We search 8 crystals of space group P3m1 for one with a lattice thermal conductivity at 300 K of 9 W/(m K) within 1 W/(m K), calculating lattice thermal conductivity at 300 K with PET-OMAD-S in UPET 0.3.1 for one candidate at a time.

The transverse speed of sound of the candidates, known from previous calculations, is listed below.

| candidate | transverse speed of sound (km/s) |
|---|---|
| MgHgTe2 | 1.35 |
| GaAlSb2 | 2.32 |
| Al6Sb2AsP3 | 3.10 |
| Zn2Cd2TeS3 | 1.91 |
| InCuSe2 | 1.79 |
| GaAlP2 | 3.62 |
| MgCd2S3 | 2.04 |
| GaAlAs2 | 2.82 |

Earlier results for crystals of space group P3m1 show that a higher transverse speed of sound mostly accompanies a higher lattice thermal conductivity at 300 K. This trend guides the choice of candidates.

Initial candidate: InCuSe2, with 4 W/(m K).

The last value lies below the target. Moving to a higher transverse speed of sound, MgCd2S3 (2.04 km/s) is calculated, and 9 W/(m K) is obtained.

MgCd2S3 meets the target with 9 W/(m K) (target 9 W/(m K)), after two runs.